Finding a target band gap for MoS2 (R3m) by varying the number of layers

We want to find the number of layers at which MoS2 (R3m) has a band gap of 1.832 eV, allowing 0.010 eV either way. Each run is a calculation with non-SCC DFTB+LJ in DFTB+. Before these calculations, the crystal structures had been relaxed with a different method, rVV10. Runs are available at 1, 2, 3 and 4 layers and at no other settings.

We start at 2 layers and get 1.698 eV. The value is below the target, but a single run does not show the direction. A second run at 4 layers gives 1.613 eV.

We moved away from the target, so the next run is on the other side, at 1 layer. The result is 1.831 eV. This is within the tolerance of the target, so the search ends here after three runs.

For reference, here are all the runs from this section, in the order they were carried out.

```
layers  band gap (eV)
2               1.698
4               1.613
1               1.831
```